SiC (wurtzite): finding the right thickness of a hydrogen-capped film with (10-10) faces for a target ionisation energy

This search looks for the thickness of a hydrogen-capped film with (10-10) faces that brings the ionisation energy of SiC (wurtzite) to 4.93 eV (tolerance 0.01 eV). Calculations use PBE in ABINIT 10.8.3. The available settings are limited to 5.4, 8, 10.7 and 13.4 Å, and the answer must be sought among these.

At 10.7 Å the first run comes out at 4.95 eV. That is too high, and one run doesn't show which way to go, so we tried 8 Å next. It gives 4.98 eV.

Wrong direction. We switched to 13.4 Å on the other side and got 4.93 eV. That is within the tolerance, so the search stops here after three runs.